Finding the biaxial strain in the (0001) plane that gives NaScO2 (R-3m) a desired effective electron mass

For NaScO2 (R-3m), the biaxial strain in the (0001) plane is sought at which its effective electron mass comes to 1.193 mₑ, within 0.007 mₑ, by means of PBE calculations performed with Elk 10.4.9. Structural relaxation had been performed earlier with PBEsol, and the resulting crystal structures were used as they were. Calculations are available only at -1, 0, +1 and +2 %, so the answer can be given only in terms of these settings.

The first setting tried is 0 %, which gives 1.139 mₑ. This is too low, and a single run does not show in which direction the setting should move, so a second run is made at +1 %, giving 1.193 mₑ. This falls within the tolerance around the target of 1.193 mₑ, so the search closes after two runs.